# Among crystals that contain germanium: which crystal has the minimum direct gap we need

Which of 10 crystals that contain germanium has a minimum direct gap of 1.5 eV, within 0.1 eV? We calculate the minimum direct gap with PBE in the unnamed plane-wave code, one candidate at a time. We already know the formation energy of each candidate from earlier calculations:

```
candidate	structure	formation energy (eV/atom)
Si7Ge4Sn	Cm	0.06
SiGe	R-3m	0.02
HfTiGe2O6	P4/mmm	-2.02
In4SiGe3O14	R-3m	-1.70
Zn4SiGeSn2O12	R3	-1.60
Hg4GeSnSe8	C2	-0.25
Ag2GeS3	Cc	-0.23
Ge4Sn2TeSeS4	Amm2	-0.23
HfSiGeSnO8	Cm	-2.22
GeSnO4	Cmmm	-1.55
```

Earlier results for crystals that contain germanium show that those with a higher formation energy mostly have a smaller minimum direct gap. We use this to guide the choice. Our first calculation is for GeSnO4. It gives 0.7 eV. The result is too low. We move to a lower formation energy and take HfSiGeSnO8 (-2.22 eV/atom). It gives 2.8 eV. Using a straight line through the last two results, we aim for a formation energy near -1.81 eV/atom. The best match left is In4SiGe3O14, at -1.70 eV/atom. It gives 1.2 eV. Too low. The next candidate should have a lower formation energy. We choose HfTiGe2O6, whose formation energy is -2.02 eV/atom, and get 1.5 eV. This is the crystal we were looking for.